Here the question is which of 12 crystals of two elements gives a density of 4.7 g/cm³. A deviation of 0.3 g/cm³ is allowed. The density is calculated candidate by candidate, using r2SCAN+D4 in the unnamed plane-wave code.

The table lists the mean atomic mass of each candidate. These values are already known.

```
candidate	structure	mean atomic mass (u)
TeO2	P2_12_12_1	53.20
Cu3N	ReO3 type	51.16
Nb2O5	C2/m	37.97
NiGe	Pnma	65.66
SnS2	CdI2 type	60.94
BN	P6_3/mmc	12.41
TaS2	CdI2 type	81.69
Ni3Ge	Cu3Au type	62.18
HfO2	fluorite	70.16
Rh2Ge	Pnma	92.82
CdTe	rock salt	120.00
TcN2	fluorite	41.67
```

Among crystals of two elements, a higher mean atomic mass mostly goes with a higher density. Earlier results show this. We use it to pick the next candidate.

The search begins with CdTe. The density is 7.2 g/cm³. Too high. The next candidate needs a lower mean atomic mass. That is Rh2Ge, at 92.82 u. Its result is 11.2 g/cm³. This step went the wrong way. Rh2Ge was chosen for its mean atomic mass, but the result moved away. The mean atomic mass alone does not decide. The search continues. Since the value lay above the target, the next candidate was Nb2O5, which has a lower mean atomic mass of 37.97 u, and its calculation returned 4.5 g/cm³. That is close enough to 4.7 g/cm³. So this crystal is the answer. It took three runs.